## Elastic constant C33 across crystals that contain tantalum: search for a target value

Which of 12 crystals that contain tantalum has an elastic constant C33 of 351.5 GPa, within 20.0 GPa? We calculate the elastic constant C33 for one candidate at a time with PET-OMat-S in UPET.

For each candidate, earlier calculations supply the formation energy, shown in the table that follows.

<table>
<tr><th>candidate</th><th>structure</th><th>formation energy (eV/atom)</th></tr>
<tr><td>TaW2CN2</td><td>P3m1</td><td>-0.48</td></tr>
<tr><td>TaNi6Si3Ge3</td><td>P-6m2</td><td>-0.32</td></tr>
<tr><td>Ta4Cr3WN8</td><td>P-6m2</td><td>-0.76</td></tr>
<tr><td>TiTaSi2</td><td>P4/mmm</td><td>-0.28</td></tr>
<tr><td>HfTaFe4</td><td>P6_3mc</td><td>-0.25</td></tr>
<tr><td>TiTa2CN2</td><td>P-3m1</td><td>-1.13</td></tr>
<tr><td>TaW3N4</td><td>P-3m1</td><td>-0.48</td></tr>
<tr><td>Ta2MnFe</td><td>P4/mmm</td><td>-0.22</td></tr>
<tr><td>HfTaRu4Si4</td><td>P4/mmm</td><td>-0.53</td></tr>
<tr><td>TaNi3</td><td>I4/mmm</td><td>-0.35</td></tr>
<tr><td>Ta2MoC3</td><td>I4/mmm</td><td>-0.39</td></tr>
<tr><td>Ta2WMoP4</td><td>P3m1</td><td>-0.72</td></tr>
</table>

The choice follows a trend in earlier results for crystals that contain tantalum: where the formation energy is higher, the elastic constant C33 is mostly lower.

The first candidate is Ta2MoC3, with an elastic constant C33 of 590.9 GPa. Since the value is too high, the next choice is HfTaFe4, with a higher formation energy of -0.25 eV/atom. The calculation returns 233.4 GPa. A linear estimate from the last two results points to a formation energy near -0.30 eV/atom. The closest remaining candidate is TiTaSi2, at -0.28 eV/atom, and it yields 324.4 GPa. To bring the result up toward the target, we choose a lower formation energy: TaNi6Si3Ge3 with -0.32 eV/atom, giving 351.3 GPa. This crystal is the one the search looks for, so the search ends here.